To identify a crystal with a band gap of 1.05 eV (tolerance 0.10 eV) among 11 crystals of four elements, candidates were calculated sequentially with PBE in SIESTA. Structures were taken from a prior relaxation with r2SCAN.

Known values of the mean atomic mass for all candidates are given in the following table.

```
candidate    structure  mean atomic mass (u)
SrNb2PbO6       P4/mmm                  57.7
W3MoSi7Ge         Amm2                  76.4
YAlIn2O6            R3                  44.2
MnGaS2I           P2/m                  63.1
YSc2In2N5         Imm2                  47.8
NbWAsC            Pmma                  90.9
ScAlSi2O7           C2                  21.8
AlGa2Sb2As        P3m1                  80.8
Ga3InHg2Se8         C2                  96.9
NaScW2O8           I-4                  47.0
CsScHf2O6         Amm2                  63.1
```

Among crystals of four elements, a higher mean atomic mass has mostly been found together with a smaller band gap in earlier results. This trend is used to select candidates. Starting with NaScW2O8, the result is 3.20 eV. The result exceeds the target. The next candidate has a higher mean atomic mass: W3MoSi7Ge (76.4 u), which gives 0.00 eV. Since the value is below the target, MnGaS2I is chosen next for its lower mean atomic mass of 63.1 u. It yields 0.34 eV. Below target. Next is SrNb2PbO6, with a lower mean atomic mass (57.7 u). Result: 0.00 eV. SrNb2PbO6 moved the result away from the target. The mean atomic mass is evidently an incomplete guide, and the search continues. Since the value is below the target, YSc2In2N5 is chosen next for its lower mean atomic mass of 47.8 u. It yields 1.00 eV. This crystal is the one sought, and the search ends.